The question was at which strain along [11-20] under uniaxial stress the Fermi velocity of HfTe2 (CdI2 type) reached 4.0 ×10⁵ m/s, within 0.1 ×10⁵ m/s. I answered it with calculations using r2SCAN+D3(BJ) in VASP 6.6.1. Only the settings -1.6, -0.8, 0 and +0.8 % were available for runs, so I could not check anything in between.

The first run, at +0.8 %, gave 3.5 ×10⁵ m/s. The result from the first run, made at an end setting, was too low. Because no setting existed past that end, the search could only continue in one direction, and 0 % gave 3.7 ×10⁵ m/s. Right direction, not far enough. The next run, further along at -0.8 %, gave 3.8 ×10⁵ m/s. Still not far enough, though the direction was right, so I continued to -1.6 %. That gave 4.0 ×10⁵ m/s. Since that was close enough to 4.0 ×10⁵ m/s, no further runs were needed.